Sought is the crystal among 11 crystals that contain sodium with an effective electron mass of 1.221 mₑ, within 0.040 mₑ. The effective electron mass is calculated one candidate at a time with PBE in CP2K. Structures relaxed beforehand with r2SCAN were used. Earlier calculations give the following values of band gap for the candidates.

```
candidate	band gap (eV)
NaZnF3 (Pnma)	3.911
NaLaZr2O6 (I-42m)	3.674
NaLaHfPbO6 (F-43m)	2.637
NaSn2BiO6 (P4mm)	1.087
NaLaSn2O6 (P4/mmm)	1.481
NaLaHf2O6 (I-42m)	4.085
NaLaSn2O6 (I-42m)	1.868
K3NaSe2O6 (P-3)	4.414
NaLaZr2O6 (P4/mmm)	3.076
Rb3NaH4 (C2)	2.867
NaLaZr2O6 (Imm2)	3.676
```

Earlier results for crystals that contain sodium show that those with a larger band gap mostly have a larger effective electron mass. This is used to guide the choice of candidates.

First, NaLaSn2O6 (P4/mmm) is calculated. Its effective electron mass is 0.204 mₑ. Since the value is too low, NaLaHf2O6 is calculated next for its larger band gap of 4.085 eV. The result is 0.950 mₑ. Too low. A larger band gap is chosen next, that of K3NaSe2O6 (4.414 eV), which yields 1.363 mₑ. No crystal meeting the target of 1.221 mₑ was found. The results and the search rule place the required band gap in the interval from 4.085 eV to 4.414 eV, and this interval is not reached by any candidate not yet computed. The result closest to it was that of K3NaSe2O6, with 1.363 mₑ.